Using SevenNet 0.13.0 and SevenNet-l3i5, we look for the pressure at which the calculated lattice parameter a of TaN (P-62m) equals 5.204 Å, allowing a deviation of 0.004 Å. You are limited to the settings 0, 3, 6 and 9 GPa, and no runs can be made at values in between.

Our first run is at 0 GPa, and it comes out at 5.235 Å.

Since the value is too high and pressure usually shortens the lattice parameters, there is no need to test settings on the other side. The next run, at 6 GPa, produces 5.194 Å.

One of the runs at 0 GPa and 6 GPa is above the target and the other below, so we choose 3 GPa between them. The result is 5.215 Å.

No available setting meets the target of 5.204 Å. It lies between the results for the neighbouring settings 3 GPa and 6 GPa, yet both miss it by more than the tolerance allows. Of these, 6 GPa comes closest with 5.194 Å, while linear interpolation between them places the target at roughly 4.6 GPa.